We calculate the degree of spin polarisation near the Fermi level of 8 crystals with the Heusler structure one after another, with HSE06 in the unnamed plane-wave code, until one lands within 1 % of 40 %.

For every candidate, the mean atomic mass is known in advance:

| candidate | mean atomic mass (u) |
|---|---|
| CrCo2Ge | 60.62 |
| MnAlCo2 | 49.95 |
| Al2CoNi | 42.90 |
| MnAlCu2 | 52.25 |
| MnAlNi2 | 49.83 |
| MnCo2Ge | 61.36 |
| FeCo2Pb | 95.23 |
| GaFeCo2 | 60.86 |

The choice follows a trend seen in earlier results for crystals with the Heusler structure. Those with a higher mean atomic mass mostly have a higher degree of spin polarisation near the Fermi level.

The search begins with MnAlCu2, whose degree of spin polarisation near the Fermi level is 21 %. Since the value is too low, we choose MnCo2Ge, whose mean atomic mass is higher at 61.36 u. Its result is 24 %. The result falls short of the target. We move to a higher mean atomic mass and pick FeCo2Pb (95.23 u), which gives 40 %. This crystal is the one the search looks for, and the search ends after three runs.